## A survey of films with (110) faces for a chosen ionisation energy

Out of 11 films with (110) faces, we look for a crystal whose ionisation energy comes to 4.898 eV, allowing 0.050 eV. Its ionisation energy is computed candidate by candidate with PBEsol+D3(BJ) in GPAW. Before these calculations, the crystal structures had been relaxed with a different method, namely r2SCAN.

The band gap of every candidate is already known from earlier calculations, as the following table shows.

```
candidate     crystal structure    film  band gap (eV)
MgTe(110)             rock salt  12.5 Å           0.59
GaSb(110)           zinc blende  13.0 Å           0.46
GaAs(110)           zinc blende  10.1 Å           0.78
Ga2SeS(110)              Pmn2_1  10.4 Å           1.42
CuBr(110)           zinc blende  10.1 Å           1.01
SrCaPCl(110)             P4/mmm  15.2 Å           0.62
Rb2SiF6(110)              Fm-3m  11.9 Å           6.66
Li2SiO3(110)             Cmc2_1   9.3 Å           4.32
CdGeAs2(110)              I-42d   6.3 Å           0.50
CsKF2(110)               P4/mmm  11.4 Å           4.55
InSb(110)           zinc blende  13.8 Å           0.47
```

Among films with (110) faces, a larger band gap has mostly gone together with a higher ionisation energy in earlier results, and the search uses this to decide which candidate to try. For the first candidate, CsKF2(110), the ionisation energy is found to be 5.268 eV. Because the last value is too high, the next candidate should have a smaller band gap. Li2SiO3(110), at 4.32 eV, is chosen and yields 5.652 eV. Li2SiO3(110) brings the value further from the target, contrary to the guide. The band gap is therefore not all that counts, and the search continues. Being above the target, the result points toward a smaller band gap, so we calculate Ga2SeS(110) (1.42 eV) and find 5.580 eV. Since the value lies above the target, we turn to a crystal with a smaller band gap, namely GaSb(110) with 0.46 eV, and obtain 4.399 eV. A linear estimate from the last two results places the target at a band gap of roughly 0.87 eV. Among those left, GaAs(110), with 0.78 eV, is nearest, and its result is 4.895 eV. This crystal is therefore the one the search was looking for.